**Finding the biaxial strain in the (001) plane for a set in-plane stress in Si2Ge3Sn (I-4m2)**

Runs with PET-OMAD-S in UPET determine the biaxial strain in the (001) plane at which Si2Ge3Sn (I-4m2) has an in-plane stress of 1.5 GPa, within 0.3 GPa. Only the settings -3, -1.5, +1.5 and +3 % are available for this search.

The search begins at −1.5 %, which yields −1.5 GPa. The value so far is too low. Since more stretching needs more tensile stress, the search moves to +3 %, which gives 2.7 GPa. By a linear estimate from the last two runs, the target lies at about +1.7 %. At the nearest setting, +1.5 %, the result is 1.4 GPa. This result is close enough to 1.5 GPa, and the search ends after three runs.